At which biaxial strain in the (100) plane does ScNbS4 (P2/m) have a mean nearest-neighbour distance of 2.4678 Å, to within 0.0008 Å? We address this with PBE+D3(BJ) calculations in VASP 6.6.1. Calculations could be carried out at 0, +0.75, +1.5 and +2.25 % and at no other settings.

At 0 %, the calculation yields 2.4585 Å. The result so far is too low. It is known that stretching a crystal usually moves its atoms apart. The next run therefore uses +0.75 %. It gives 2.4623 Å. A linear estimate from the last two points puts the target near +1.84 %. We run at +1.5 %, the closest setting available. The result is 2.4661 Å. The last change helped but was not enough. The next setting is +2.25 %, which gives 2.4701 Å. The settings +1.5 % and +2.25 % are neighbours, and their results bracket the target of 2.4678 Å. Both results miss the tolerance. The closest result, 2.4661 Å, comes from +1.5 %. Interpolating linearly between the two gives an estimate of about +1.82 %.

Each run mentioned so far appears in the table below. Rows follow the order in which the runs were made.

```
strain (%)  mean nearest-neighbour distance (Å)
0                                        2.4585
0.75                                     2.4623
1.5                                      2.4661
2.25                                     2.4701
```